## Which of the crystals of space group R3m that contain selenium has the linear thermal expansion coefficient at 300 K we want

The task is to find, among 14 crystals of space group R3m that contain selenium, one with a linear thermal expansion coefficient at 300 K of 19.35 ×10⁻⁶/K, give or take 0.60 ×10⁻⁶/K. Candidates are calculated one by one with PBEsol in VASP.

Earlier calculations already give the bulk modulus of each candidate, as the table below shows.

```json
[
  {"candidate": "HgCdSe2", "bulk modulus (GPa)": 51.8},
  {"candidate": "SnPbSeS", "bulk modulus (GPa)": 57.2},
  {"candidate": "Hg2TeSe", "bulk modulus (GPa)": 45.8},
  {"candidate": "MgPbTeSe", "bulk modulus (GPa)": 52.1},
  {"candidate": "MgCdSe2", "bulk modulus (GPa)": 49.9},
  {"candidate": "ZnCdSe2", "bulk modulus (GPa)": 57.0},
  {"candidate": "CdPbTeSe", "bulk modulus (GPa)": 55.6},
  {"candidate": "GeSnSeS", "bulk modulus (GPa)": 49.1},
  {"candidate": "MgHgTeSe", "bulk modulus (GPa)": 42.1},
  {"candidate": "Cd2TeSe", "bulk modulus (GPa)": 45.9},
  {"candidate": "MgHgSe2", "bulk modulus (GPa)": 48.9},
  {"candidate": "SnPbTeSe", "bulk modulus (GPa)": 49.9},
  {"candidate": "MgZnSe2", "bulk modulus (GPa)": 55.4},
  {"candidate": "CdHgTeSe", "bulk modulus (GPa)": 46.0}
]
```

Among crystals of space group R3m that contain selenium, a higher bulk modulus has usually gone hand in hand with a larger linear thermal expansion coefficient at 300 K. That pattern steers the search. For MgPbTeSe, the first crystal calculated, the linear thermal expansion coefficient at 300 K is 17.87 ×10⁻⁶/K. That is too low, so the next candidate should have a higher bulk modulus: CdPbTeSe, with 55.6 GPa. It gives 19.45 ×10⁻⁶/K. That settles it: this is the crystal that meets the target of 19.35 ×10⁻⁶/K.